## Screening films that contain strontium for a target surface energy

Which of 13 films that contain strontium has a surface energy of 0.365 J/m², within 0.020 J/m²? The surface energy is calculated with PBE in the unnamed plane-wave code, one candidate at a time. The table lists the mean nearest-neighbour distance of the candidates, as obtained in earlier calculations.

```
candidate        crystal structure    film  mean nearest-neighbour distance (Å)
SrZrTiPbO6(100)                I-4   5.7 Å                                 2.00
Sr2SnBiP2(110)                P4mm   9.4 Å                                 2.70
Sr4PdPb(100)                Pmn2_1   5.3 Å                                 3.08
BaSrO2(11-20)                 R-3m   7.6 Å                                 2.40
SrMgO2(001)                   Pnma   5.7 Å                                 2.03
SrF2(111)                 fluorite  10.2 Å                                 2.52
SrEuO2(110)                 P4/mmm  10.3 Å                                 2.47
SrPbCl4(11-20)                R-3m   5.0 Å                                 2.80
BaSrCuO3(100)                 Pmmn   7.4 Å                                 2.11
SrTiO3(100)                 I4/mcm   8.3 Å                                 2.01
Sr2ZrSnO6(100)              P4/mbm   8.7 Å                                 2.13
SrClF(100)                  P4/nmm  10.4 Å                                 2.63
Sr2NiWO6(100)                 I4/m   5.6 Å                                 1.96
```

In earlier results for films that contain strontium, the surface energy is mostly lower when the mean nearest-neighbour distance is larger. This relation is used to select the next candidate.

For Sr2ZrSnO6(100), the first candidate, the surface energy comes out as 1.032 J/m². The value lies above the target, so Sr4PdPb(100), whose mean nearest-neighbour distance is larger at 3.08 Å, is calculated next. It gives 0.325 J/m². Too low. Moving to a smaller mean nearest-neighbour distance, the next candidate is SrPbCl4(11-20) (2.80 Å), with a result of 0.131 J/m². The result of SrPbCl4(11-20) did not follow the working rule and moved away from the target. Other factors besides the mean nearest-neighbour distance are involved, and further candidates are calculated. With the result too low, the search turns to a smaller mean nearest-neighbour distance. SrEuO2(110), with 2.47 Å, gives 0.486 J/m². A linear estimate based on the last two results points to a mean nearest-neighbour distance of about 2.58 Å, and SrClF(100), the nearest remaining candidate at 2.63 Å, yields 0.437 J/m². The result is too high. The next candidate, Sr2SnBiP2(110), has a larger mean nearest-neighbour distance (2.70 Å) and gives 0.363 J/m². The search ends here, since this crystal meets the target within the tolerance.